Searching point defects in crystals that contain germanium for a chosen maximum gap near the Fermi level

Among 11 point defects in crystals that contain germanium, one with a maximum gap near the Fermi level of 0.285 eV, within 0.070 eV, is wanted. The calculations are done with r2SCAN in GPAW, candidate by candidate.

For each candidate we already have the distance to the site's neighbours from previous calculations:

| candidate | crystal structure | defect | mean distance to neighbours (Å) |
|---|---|---|---|
| ZnGeP2 | I-42d | 25% Au | 2.404 |
| Si2GeN4 | spinel | C-doped, cell of 28 atoms | 1.920 |
| GeC | P3m1 | Al-doped, cell of 30 atoms | 2.002 |
| MgZnGeO4 | Imma | Cu-doped, cell of 28 atoms | 2.086 |
| SiGe5C6 | P31m | 6.67% Al | 2.001 |
| Ge2SiN4 | spinel | In-doped, cell of 28 atoms | 2.142 |
| Si4Ge | Cm | P-doped, cell of 30 atoms | 2.363 |
| Si3Ge2 | Cm | As-doped, cell of 30 atoms | 2.460 |
| Si5Ge7 | R3 | P-doped, cell of 24 atoms | 2.391 |
| SiGe4 | C2/m | 25% As | 2.511 |
| Si7Ge | P-43m | Sn-doped, cell of 32 atoms | 2.537 |

In earlier results for point defects in crystals that contain germanium, the distance to the site's neighbours and the maximum gap near the Fermi level mostly move in opposite directions, so a larger distance to the site's neighbours points to a smaller maximum gap near the Fermi level. This guides the choice. A first calculation for SiGe5C6 with 6.67% Al gives 0.694 eV. Since the result is above the target, we look for a larger distance to the site's neighbours. Cu-doped MgZnGeO4, at 2.086 Å, gives 0.829 eV. The result for Cu-doped MgZnGeO4 went the wrong way, despite the rule of thumb. The distance to the site's neighbours alone does not settle the question, so we keep searching. Since the result is above the target, we look for a larger distance to the site's neighbours. In-doped Ge2SiN4, at 2.142 Å, gives 1.506 eV. The result for In-doped Ge2SiN4 moved away from the target, against the rule of thumb. So the distance to the site's neighbours is not all that counts. The search goes on. Since the result is above the target, we look for a larger distance to the site's neighbours. SiGe4 with 25% As, at 2.511 Å, gives 0.267 eV. This crystal is the one we were looking for, so the search ends after four runs.